At which strain along [001] under uniaxial stress does the uniaxial stress of Fe (bcc) reach -1.8 GPa, within 0.4 GPa? Calculations with PET-OMat-S in UPET answer this. Runs are possible at -2.4, -1.2, +1.2 and +2.4 % and at no other setting.

Starting at +2.4 %, we obtain 3.3 GPa.

The value so far is too high. Since more stretching needs more tensile stress, the next setting to try is -1.2 %, which gives -2.0 GPa.

No more runs are needed, since this result is within the tolerance of the target.

For exactly -1.8 GPa, interpolation between the runs gives a setting of about -1.06 %.